# SnSiO4 (Cmmm) and the strain along [100] under uniaxial stress needed for a target minimum direct gap

At which strain along [100] under uniaxial stress does the minimum direct gap of SnSiO4 (Cmmm) reach 4.92 eV, within 0.02 eV? Calculations with PBE0@PBE in GPAW answer this. The atomic positions and cell shapes are relaxed beforehand with PBEsol. We can compute the crystal only at -1.6, -0.8, 0, +0.8 and +1.6 %.

The first run, at 0 %, gives 4.76 eV.

That is too low, and one run does not show which way to go, so we try +0.8 %. It gives 4.68 eV.

A linear estimate from the last two results points to about -1.60 %. We run the closest setting, -1.6 %, and get 4.92 eV.

This result lies close enough to the target of 4.92 eV, and the search ends after three runs.